# Dependence of the band gap of LaCuS2 (P2_1/c) on pressure

For LaCuS2 (P2_1/c), the pressure was sought at which the band gap equalled 1.20 eV to within 0.02 eV. The band gap was calculated with rVV10 using Quantum ESPRESSO. The atomic positions and cell shapes were taken from an earlier relaxation with PBEsol. No settings other than 0, 4, 8 and 16 GPa could be used for the runs.

Starting at 8 GPa, the calculation gave a value of 1.15 eV. The result fell short of the target. With only one run, the direction of change was not yet known, so a further run was made at 0 GPa, which gave 1.26 eV. The last two results, joined by a straight line, pointed to roughly 4.4 GPa. Since 4 GPa was the nearest available setting, the run was made there, giving 1.23 eV. The search ended without a setting inside the tolerance. Results at the adjacent settings 4 GPa and 8 GPa bracketed the target of 1.20 eV, with 4 GPa the closer at 1.23 eV. Interpolating linearly, the target would have been reached at roughly 5.5 GPa.

The runs were made in the order shown in the table below.

```
pressure (GPa),band gap (eV)
8,1.15
0,1.26
4,1.23
```